### Screening of crystals that contain zinc for a target effective hole mass

It is to be found which of 8 crystals that contain zinc reaches an effective hole mass of 0.38 mₑ to within 0.06 mₑ. For this, LDA calculations in Quantum ESPRESSO are run on one candidate at a time. Values of minimum direct gap from earlier calculations are given below for each candidate.

```
candidate     structure  minimum direct gap (eV)
ZnS         zinc blende                    2.124
LiZnAs     half-Heusler                    0.761
ZnHgS2             P3m1                    0.308
MgZnSe2             R3m                    1.574
MgZn4SeS4           R3m                    1.602
ScZnAlO4            R3m                    3.336
Sc2TiZnO6            R3                    3.464
Zn4Te3Se          P-43m                    1.010
```

The selection is guided by a trend seen in earlier results for crystals that contain zinc: where the minimum direct gap is larger, the effective hole mass is mostly larger as well.

1. A first calculation was made for Sc2TiZnO6, giving 1.55 mₑ.
2. The last result lies above the target, which points to a crystal with a smaller minimum direct gap. MgZnSe2, at 1.574 eV, produces 0.29 mₑ.
3. From a straight line through the last two points, the target is expected at a minimum direct gap of about 1.709 eV. The run was made for MgZn4SeS4, whose minimum direct gap of 1.602 eV is closest, giving 0.39 mₑ.

This crystal is therefore taken to be the one sought, and the search is concluded after three runs.